### Searching crystals of three elements for a given phonon-limited resistivity at 300 K

The aim is to find, among 11 crystals of three elements, a crystal whose phonon-limited resistivity at 300 K is 21.76 μΩ cm to within 0.60 μΩ cm. Candidates were calculated one after another using PBEsol in the unnamed plane-wave code.

Earlier calculations provide the Drude plasma energy for every candidate, as given in the following table.

```
candidate	structure	Drude plasma energy (eV)
TiGa2Ag	P4/mmm	4.55
InCuPd2	P4/mmm	4.94
TaNbMo2	Cmm2	7.35
ZrTaGe2	P4/mmm	4.33
NbMoN2	Imm2	4.96
HfTi2C3	I4/mmm	2.86
Cu2SnSb	P-6m2	7.23
InNi2Cu	P4/mmm	4.43
Pt2SiGe	P4mm	4.57
ZrTi2C3	I4/mmm	2.83
Al2CuAg	Pmm2	6.11
```

Within crystals of three elements, the Drude plasma energy and the phonon-limited resistivity at 300 K have mostly moved in opposite directions in earlier results, those with a higher Drude plasma energy having a lower phonon-limited resistivity at 300 K. The next candidate is chosen accordingly.

Starting with Pt2SiGe, the result is 12.38 μΩ cm. The value lies below the target. HfTi2C3, whose Drude plasma energy is lower at 2.86 eV, is therefore calculated next and gives 20.14 μΩ cm. To raise the result, a candidate with a lower Drude plasma energy is needed. ZrTi2C3, at 2.83 eV, gives 21.54 μΩ cm. The result falls within the tolerance, so this crystal is the one that was looked for, and the search ends after three runs.